At which share of In replaced by Al does the volume per atom of InP (zinc blende) come to 22.794 Å³, within 0.200 Å³? We answer this with PBEsol runs in VASP. The only settings we can calculate are 0, 25, 50, 75 and 100 %.

At 75 % the calculation returns 21.568 Å³. Below target, direction unknown. Second run at 100 %: 20.473 Å³.

We fit a straight line to the last two runs, which hits the target near 47 %. The run at 50 %, closest to that, gives 22.752 Å³. This is within the tolerance, so the search stops here.